# Finding the strain along [11-20] under uniaxial stress at which ZrTiS4 (P3m1) reaches a target transverse strain

The question here is at which strain along [11-20] under uniaxial stress the transverse strain of ZrTiS4 (P3m1) reaches 0.123 %, within 0.030 %. Calculations with PBE+D3(BJ) in VASP are used to answer it. Within this work, runs are possible at -1.5, -0.75, +0.75 and +1.5 % and at no other settings.

At +0.75 %, the first run yields −0.146 %. It is known that a crystal that is stretched in one direction usually shrinks across it. With the present value too low, the next run therefore uses −1.5 %, which yields 0.278 %. A straight line through the last two runs reaches the target at about −0.68 %. The nearest available setting is −0.75 %, and it gives 0.141 %. Since this result is close enough to the target of 0.123 %, the search ends.